Goal: a band gap of 1.96 eV for GaAlN2 (P3m1), within 0.02 eV, by choice of biaxial strain in the (0001) plane. The runs are done with PBE in Quantum ESPRESSO. The choice of settings is limited to 0, +1.2, +2.4 and +3.6 %.

At 0 %, the first calculation yields 2.39 eV. The first result, taken at an end of the range, was too high. This leaves only one direction open. Running with +1.2 % gives 2.30 eV. Still on the same side of the target, we go on to +2.4 %. This gives 2.18 eV. The linear estimate from the last two runs is about +4.6 %. We use the closest setting, +3.6 %, and get 1.97 eV. This falls within the tolerance. The search is complete after four runs.